The target is a mean nearest-neighbour distance of 2.044 Å for ZrTiN2 (P-6m2), with a tolerance of 0.005 Å. The setting varied is the thickness of a film with (11-20) faces. Each run uses PET-OMat-S in UPET 0.3.1. The set of possible settings was limited to 4.6, 6.2, 7.7 and 9.2 Å.

The starting point is 7.7 Å. It gives 2.076 Å.
The target is lower than this. A second point at 9.2 Å is taken to find the direction. It returns 2.096 Å.
The direction of the last step was wrong. A run at 4.6 Å, on the other side, yields 2.004 Å.
The runs at 4.6 Å and 7.7 Å lie on opposite sides of the target. The next setting, 6.2 Å, lies between them. It yields 2.047 Å.
This value meets the target of 2.044 Å within the tolerance. The search is complete.

The table below lists all runs described above, in the order in which they were made.

| thickness (Å) | mean nearest-neighbour distance (Å) |
|---|---|
| 7.7 | 2.076 |
| 9.2 | 2.096 |
| 4.6 | 2.004 |
| 6.2 | 2.047 |